We sought which of 10 films that contain copper has an electron affinity of 4.192 eV, within 0.060 eV, calculating the electron affinity one candidate at a time with PBEsol in VASP 6.6.1. From earlier calculations, the band gap is available for all candidates. These values are listed below.

```
candidate,crystal structure,film,band gap (eV)
Cu2AsBr(11-20),P3m1,5.3 Å,0.31
GaCuO2(11-20),P6_3/mmc,7.4 Å,0.71
KCuS2(100),Cmcm,8.1 Å,0.32
LaCuO2(11-20),R-3m,5.7 Å,1.74
InCuSe2(110),I-42d,8.2 Å,0.68
BaCuO2(001),Cmcm,8.0 Å,0.61
Ba2CuP2S2O6(001),–,"13 Å, S at the surface",0.18
CuInS2(110),I-42d,5.8 Å,0.87
CaAlCuSb2(11-20),P3m1,8.8 Å,0.48
LuCuS2(11-20),P3m1,7.6 Å,1.67
```

The choice among the candidates is guided by earlier results for films that contain copper, in which a larger band gap mostly came with a smaller electron affinity. The first candidate is Cu2AsBr(11-20), with a calculated electron affinity of 4.499 eV. Being too high, this led us to a candidate with a larger band gap, namely CaAlCuSb2(11-20) (0.48 eV), for which the calculation gives 3.427 eV. On a linear estimate, the target should be met at a band gap near 0.36 eV. KCuS2(100), with a band gap of 0.32 eV, is the nearest of the remaining crystals and gives 4.406 eV. The search therefore concludes without finding a suitable crystal. According to the guiding rule and the values obtained so far, the band gap of the wanted crystal should lie between 0.32 eV and 0.48 eV, but every untried candidate lies outside this window. The nearest value, 4.406 eV, was found for KCuS2(100).